Among 8 crystals of four elements, one with a minimum direct gap of 3.683 eV within 0.200 eV is sought. Candidates are calculated one after the other with HSEsol using VASP. The crystal structures used in these calculations had previously been relaxed with r2SCAN.

Each candidate is listed below together with its mean atomic mass, which is already known.

| candidate | mean atomic mass (u) |
|---|---|
| CdCu2SnTe4 (I-42m) | 108.58 |
| Sr2ZrSnO6 (Fm-3m) | 48.12 |
| CaZr2PbO6 (Cmmm) | 52.57 |
| Cd5TeSe2S2 (I-4m2) | 91.17 |
| Sc3GaIn4N8 (P3m1) | 48.50 |
| ZrHfGe2O8 (Cm) | 45.25 |
| ZrHfGeO6 (P3m1) | 48.70 |
| TiSnPb2O6 (I4mm) | 67.70 |

Earlier results for crystals of four elements show that those with a higher mean atomic mass mostly have a smaller minimum direct gap. This tendency guides the choice of candidates here.

The first candidate is ZrHfGe2O8, with a minimum direct gap of 5.819 eV. Since the result exceeds the target, the next candidate is chosen with a higher mean atomic mass. This is TiSnPb2O6, with a mean atomic mass of 67.70 u, and its calculation yields 3.747 eV. As this value is within the tolerance of the target, the search is concluded, and this crystal is the one sought.